For SiGeSn2 (P-4m2), what pressure gives a minimum optical phonon frequency of 51.34 cm⁻¹ within 1.00 cm⁻¹? Calculations with PBEsol, done in GPAW, will tell us. The calculations can only be run at the following settings: 0, 1.5, 3, 4.5 and 6 GPa.

To start, we try 0 GPa, which gives 55.15 cm⁻¹. We started at the edge of the range of settings. That result was too high, which left only the settings on one side as candidates. Of these, 3 GPa came next, with a result of 46.59 cm⁻¹. From a linear estimate based on the last two runs, about 1.3 GPa should reach the target. The closest setting available is 1.5 GPa, giving 50.96 cm⁻¹. The value is within the tolerance, which completes the search after three runs.